Target: a minimum direct gap of 4.0 eV, within 0.1 eV, among 10 crystals of space group R3m. Calculations run one candidate at a time, with PBE+D3 in CP2K. Known volume per atom of the candidates, taken from earlier calculations:

```
candidate,volume per atom (Å³)
InSe,30.183
HgPbS2,24.005
Al5In2As5P2,23.962
ZnCdTe2,31.832
Al5Ga2As5P2,22.483
In2O3,13.975
GaAlSb2,29.821
GaInSe2,27.539
AlBN2,8.235
Cd2SeS,27.231
```

For crystals of space group R3m, earlier calculations found a smaller minimum direct gap mostly where the volume per atom is larger. The next candidate is picked on that basis.

1. A first calculation for GaInSe2 gives 0.2 eV.
2. That is below the target, so the next candidate should have a smaller volume per atom: In2O3, whose volume per atom is 13.975 Å³. It gives 0.7 eV.
3. Since the value is too low, AlBN2 is tried next for its smaller volume per atom of 8.235 Å³. It gives 4.0 eV.

AlBN2 meets the target with 4.0 eV, after three runs.